Among 8 crystals with the zinc-blende structure, one with a band gap of 3.00 eV, within 0.10 eV, was sought. Candidates were calculated one after another with AM05 in Elk. The calculations used structures relaxed beforehand with PBEsol.

The candidates and their known mean atomic masses are listed below.

\begin{tabular}{lr}
\hline
candidate & mean atomic mass (u) \\
\hline
CuCl & 49 \\
BeTe & 68 \\
InN & 64 \\
BeSe & 44 \\
BeS & 21 \\
ZnS & 49 \\
InAs & 95 \\
AlAs & 51 \\
\hline
\end{tabular}

The choice of candidates followed a trend seen in earlier results for crystals with the zinc-blende structure: where the mean atomic mass was higher, the band gap was mostly smaller.

For ZnS, the first candidate, the result was 2.21 eV. The result lay below the target. The next candidate, BeSe, had a lower mean atomic mass (44 u) and gave 2.55 eV. Since the value fell short of the target, BeS was chosen for its lower mean atomic mass of 21 u. Its result was 2.99 eV. It matched 3.00 eV within the tolerance, which identified it as the crystal looked for. The search took three runs.